### Finding the right biaxial strain in the (001) plane for the band gap of CsTlCl3 (Fm-3m)

Which biaxial strain in the (001) plane puts the band gap of CsTlCl3 (Fm-3m) at 0.74 eV, allowing 0.02 eV either way? Runs with PBE in CP2K 2026.2 provide the answer. These calculations start from structures relaxed with r2SCAN. The calculations could be run only at -3, -2, -1 and 0 %.

We start at 0 %. The result is 0.96 eV. Starting at one end of the range gave a value above the target. The search can now only go in one direction. It continues with -2 %. The result there is 0.75 eV. The value falls within the tolerance. With two runs, the search is complete.